We searched for the biaxial strain in the (110) plane that gave NaLaHf2O6 (I-42m) an in-plane stress of −8.35 GPa, within 0.80 GPa. The calculations used r2SCAN in VASP 6.6.1. Runs were possible only at -2, -1, +1 and +2 %.

The first run was at −1 %. It gave −4.15 GPa.

The current value was too high. The next step followed from the fact that more stretching needs more tensile stress. We chose −2 %. It gave −8.63 GPa.

The target was −8.35 GPa, and this result fell within the tolerance. The search ended.